A hunt through crystals that contain rhodium for a given Drude plasma energy

Can one of 8 crystals that contain rhodium reach a Drude plasma energy of 6.3 eV? A match within 0.1 eV counts. We test candidates one after another with PBE, run in Quantum ESPRESSO 7.5.

Earlier calculations supply one number per candidate: its Fermi velocity. The table gives these numbers.

| candidate | mean Fermi velocity (×10⁵ m/s) |
|---|---|
| FeNi2Rh (P3m1) | 2.2 |
| RhRu (P-3m1) | 4.3 |
| Al2PtRh (P4/mmm) | 6.0 |
| TaRh3 (Cu3Au type) | 5.1 |
| Al2RhIr (Heusler) | 4.4 |
| NbRh (P4/mmm) | 5.9 |
| FePdRh2 (P4mm) | 2.7 |
| AlAgRhRu (F-43m) | 2.8 |

Among crystals that contain rhodium, a higher Fermi velocity mostly goes with a higher Drude plasma energy, according to earlier results. The search uses this to pick the next candidate.

For Al2RhIr, the first candidate, the Drude plasma energy is 4.7 eV.

That is too low. So the next crystal should have a higher Fermi velocity. We pick Al2PtRh, with 6.0 ×10⁵ m/s. It gives 6.3 eV.

This crystal is the one that was sought, and the search stops.